**Adjusting the share of S replaced by Se to reach a set mean nearest-neighbour distance in HfS2 (single layer)**

At which share of S replaced by Se does the mean nearest-neighbour distance of HfS2 (single layer) come to 2.572 Å, within 0.005 Å? This was determined from PBE calculations performed in GPAW. Runs are available at 0, 16.7, 83.3 and 100 % and at no other settings.

We began at 83.3 %, which yielded 2.627 Å. The value is too high, and one point alone does not indicate the direction of the trend. A second run at 100 % gave 2.688 Å. The last step moved in the wrong direction, so the next calculation was made on the other side, at 16.7 %. It gave 2.570 Å. The result is within the tolerance, and no further runs were needed. In total the search took three runs. Interpolating between the runs, exactly 2.572 Å would be reached at about 19.0 %.